**Locating a target volume per atom among crystals of space group R3m**

The search covers 11 crystals of space group R3m, with a volume per atom of 32.257 Å³, within 0.800 Å³, as the aim. One candidate at a time is calculated with PBE in VASP 6.6.1. The mean atomic mass of each candidate is already known and is listed below.

| candidate | mean atomic mass (u) |
|---|---|
| Bi5As3 | 158.71 |
| MnCdO2 | 49.84 |
| TiV2Co9 | 56.68 |
| HgCdTe2 | 142.05 |
| VCrNi9Mo | 60.59 |
| Si2Ge3 | 54.81 |
| ScIn3Pt2 | 129.93 |
| GaIn3As2P2 | 78.25 |
| ScAgO2 | 46.21 |
| Ga3Pt2Sn | 119.67 |
| ZnSiBi2 | 127.86 |

In crystals of space group R3m, as earlier results show, the volume per atom mostly rises with the mean atomic mass, being larger where the mean atomic mass is higher, and the choice follows this.

First, Ga3Pt2Sn is calculated, giving 19.572 Å³. Since the result is too low, Bi5As3 is taken next, with its higher mean atomic mass of 158.71 u. It gives 31.744 Å³. The result meets the target of 32.257 Å³ within the tolerance, so this is the crystal sought.